## Matching a required minimum direct gap within crystals of space group I-4

The question is which of these 12 crystals of space group I-4 has a minimum direct gap of 0.95 eV, within 0.10 eV. The minimum direct gap is calculated with LDA in VASP, one candidate at a time.

Earlier calculations already provide the mean nearest-neighbour distance of all candidates:

| candidate | mean nearest-neighbour distance (Å) |
|---|---|
| HfHg2Se4 | 2.55 |
| YInAg2S4 | 2.47 |
| YNbSi2O8 | 1.73 |
| Ga2CdTe4 | 2.64 |
| Hf2SiGeO8 | 1.78 |
| In2HgTe4 | 2.79 |
| ZnCu2GeS4 | 2.25 |
| ZnAlGaS4 | 2.26 |
| SrHfTiPbO6 | 2.09 |
| Ge5SnN8 | 1.84 |
| GeSn5N8 | 1.96 |
| Hg2GeSe4 | 2.46 |

Earlier results for crystals of space group I-4 show that those with a larger mean nearest-neighbour distance mostly have a smaller minimum direct gap. That guides the choice of the next candidate.

For ZnAlGaS4, the first candidate, the result is 2.86 eV. That is too high, so the next pick has a larger mean nearest-neighbour distance: In2HgTe4, with 2.79 Å. It gives 0.44 eV. Drawing a straight line through the last two results gives a mean nearest-neighbour distance of roughly 2.68 Å. The closest remaining match is Ga2CdTe4 at 2.64 Å, with a result of 1.11 eV. No hit this time. The computed values point to a mean nearest-neighbour distance between 2.64 Å and 2.79 Å for the crystal we are after, and no remaining candidate sits in that range. Ga2CdTe4 came closest with 1.11 eV.